For GaSb (zinc blende), a volume per atom of 30.179 Å³ is wanted, within 0.020 Å³. The strain along [001] under uniaxial stress that gives it is found from PBE calculations in GPAW. Calculations can be carried out at 0, +1, +2 and +3 %, and at no other settings.

At +1 %, a first value of 30.061 Å³ is obtained.

The present value is too low. The side to search is set by a known relation: stretching a crystal usually gives it more volume. Accordingly +2 % is used. It yields 30.186 Å³.

This is within the tolerance, and the search ends.